## Screening of crystals that contain sulfur for a prescribed Young's modulus

From 10 crystals that contain sulfur, a crystal with a Young's modulus of 108.2 GPa, within 4.0 GPa, is to be found. Candidates are calculated singly with PET-MAD-S 1.6 in UPET 0.3.1.

The volume per atom of each candidate is known from earlier calculations and is listed below.

\begin{tabular}{lr}
\hline
candidate & volume per atom (Å³) \\
\hline
AlAuS3 (Cc) & 20.45 \\
Hg4TeS3 (Cm) & 28.31 \\
CsRbSI3Br3 (R3m) & 37.47 \\
In2Ag2Te3S (C2) & 31.32 \\
Cd3TeSeS (Cm) & 29.57 \\
AlGaS3 (C2/m) & 18.98 \\
Ti3SeS2 (Cm) & 15.65 \\
ZnAg2SnS4 (Pmn2\_1) & 23.02 \\
Zn4Cd8Te4SeS7 (P1) & 26.53 \\
Li6WSnS8 (P-42m) & 27.32 \\
\hline
\end{tabular}

In choosing among the candidates, use is made of the observation that, for crystals that contain sulfur, a larger volume per atom mostly goes with a lower Young's modulus.

The first candidate is Cd3TeSeS, with a Young's modulus of 38.2 GPa. The result is too low. ZnAg2SnS4, whose volume per atom is smaller at 23.02 Å³, follows and gives 41.2 GPa. Too low. A smaller volume per atom is chosen next, that of Ti3SeS2 (15.65 Å³), which yields 188.5 GPa. The linear estimate based on the last two results is a volume per atom of 19.67 Å³. AlGaS3, with 18.98 Å³, is the closest candidate left, and 109.3 GPa is obtained. The search among the crystals ends here, since this one fulfils the condition.